At which biaxial strain in the (001) plane does the volume per atom of SiC3 (P-4m2) come to 8.285 Å³, within 0.030 Å³? This is answered by PBEsol calculations carried out in Quantum ESPRESSO. Only 0, +1.5, +3 and +4.5 % are supported as settings for new runs.

A first run is made at +4.5 %, giving 8.492 Å³. It is known that stretching a crystal usually gives it more volume. With the current value too high, +1.5 % was therefore chosen next, and 8.117 Å³ was obtained. A straight line through the last two runs reaches the target at about +2.8 %. The nearest available setting is +3 %, which gives 8.305 Å³. This result lies within the tolerance of the target value, so no further runs were made.